## Which of the antimony-doped crystals that contain sulfur reaches the wanted substitution energy?

The goal is a substitution energy of 1.876 eV, within 0.200 eV, among 13 antimony-doped crystals that contain sulfur. We calculate candidates one by one with r2SCAN+D3(BJ) in VASP 6.6.1. Earlier calculations give the change in volume per atom for every candidate, as the following table shows.

| candidate | crystal structure | defect | change in volume (%) |
|---|---|---|---|
| TiMoTe2S2 | P3m1 | Sb-doped, cell of 24 atoms | 1.872 |
| GeSeS | P3m1 | Sb-doped, cell of 27 atoms | 2.501 |
| ZrSnSeS3 | P3m1 | Sb-doped, cell of 24 atoms | 1.364 |
| In2SeS | Pm | Sb-doped, cell of 32 atoms | 1.559 |
| VWTe2S2 | P-6m2 | Sb-doped, cell of 24 atoms | 3.679 |
| W2Se3S | P3m1 | Sb-doped, cell of 24 atoms | 4.248 |
| TaSnSeS3 | Pm | Sb-doped, cell of 24 atoms | 0.476 |
| ZrHfS4 | P2/m | Sb-doped, cell of 24 atoms | 0.974 |
| GaIn2SeS3 | P3m1 | Sb-doped, cell of 28 atoms | 1.046 |
| Pt3Se5S | Cm | Sb-doped, cell of 27 atoms | −1.072 |
| TaMoSeS3 | P3m1 | Sb-doped, cell of 24 atoms | 1.883 |
| PtSnS4 | P-3m1 | Sb-doped, cell of 24 atoms | −0.571 |
| Sn4SeS7 | Pm | Sb-doped, cell of 24 atoms | 0.439 |

The choice of candidates follows earlier results for antimony-doped crystals that contain sulfur, in which those with a larger change in volume per atom mostly show a higher substitution energy.

First comes Sb-doped TaSnSeS3, with a result of 0.392 eV. This is too low, so we move to a crystal with a larger change in volume per atom: Sb-doped TiMoTe2S2, with 1.872 %. It gives 1.873 eV. The search therefore ends with this crystal as the one we are looking for.